Finding the biaxial strain in the (001) plane that gives WO3 (P2_1/c) a chosen volume per atom

The question is at which biaxial strain in the (001) plane the volume per atom of WO3 (P2_1/c) reaches 13.469 Å³. A tolerance of 0.020 Å³ is allowed. Calculations with PBEsol in VASP 6.6.1 answer it. The search is limited to the settings -1.5, -1, -0.5 and 0 %.

We start at 0 %. The result is 13.676 Å³. The value so far is too high. We know that stretching a crystal usually gives it more volume. The next setting is therefore −1 %. It gives 13.464 Å³. The target of 13.469 Å³ is met within the tolerance. The search stops here. For exactly 13.469 Å³, interpolation gives a setting of about −0.976 %.